Problem: find the share of As replaced by P at which the formation energy of K5AuAs2 (P6_3/mmc) reaches -0.3892 eV/atom within 0.0020 eV/atom. The formation energy is calculated with PBEsol in GPAW. Calculations are available only at the following settings: 0, 25, 50, 75 and 100 %.

Run 1: at 100 %, result -0.3789 eV/atom. An extreme setting was used first and gave a value above the target. The search is thus confined to the settings on the opposite side, of which 50 % is taken next. It yields -0.4019 eV/atom. Assuming a straight line through the last two results, the target lies near 78 %. The run is made at the closest available setting, 75 %, and gives -0.3902 eV/atom. The result lies within the tolerance, so the search ends here.